## Biaxial strain in the (110) plane as a control on the in-plane stress of NaMnBi (P4/nmm)

Using r2SCAN in VASP, we look for the biaxial strain in the (110) plane that brings the in-plane stress of NaMnBi (P4/nmm) to 0.7 GPa, allowing a tolerance of 0.1 GPa. It should be kept in mind that the calculations were restricted to -1.5, -0.75, +0.75 and +1.5 %.

We begin at +0.75 %, where the calculation yields 0.4 GPa. The current value is too low, and the physics offers a clear guide here: more stretching needs more tensile stress. Following this, the search turns to +1.5 %, where the value is 0.7 GPa. With the result now inside the tolerance, the search ends. It required two runs in all.